This search looks for the biaxial strain in the (010) plane that gives Ga2In2As3P (Fmm2) a density of 5.363 g/cm³, allowing 0.010 g/cm³. All runs are done in VASP with PBEsol. The available settings are restricted to -3, -2, -1 and 0 %.

The search starts at 0 %, which gives 5.266 g/cm³. -1 % is chosen next because the value so far is too low and stretching a crystal usually lowers its density. It gives 5.337 g/cm³. Continuing in the same direction, the next run is at -3 %. It gives 5.474 g/cm³. The target lies between the results at -3 % and -1 %, so the next run is at -2 %, between them. It gives 5.406 g/cm³. Final state of the search: no setting within the tolerance. The results for the neighbouring settings -2 % and -1 % enclose 5.363 g/cm³. Of the two, -1 % comes closest, at 5.337 g/cm³. The straight-line estimate for reaching the target is about -1.4 %.